We want the in-plane stress of Ni2SiGe (P2_1/m) at -2.7 GPa, within 0.5 GPa. Calculations with PBEsol in Quantum ESPRESSO tell us which biaxial strain in the (001) plane achieves this. The answer has to come from a fixed set of settings, because runs are possible only at -2, -1, +1 and +2 %.

At +1 %, our first run yields 2.7 GPa. The last value is too high, and more stretching needs more tensile stress. So we step to -2 %, where the calculation returns -5.9 GPa.

The last two runs, joined by a straight line, put the target at about -0.9 %. We take -1 % as the nearest setting and find -3.0 GPa. This is within the tolerance, so the search stops here.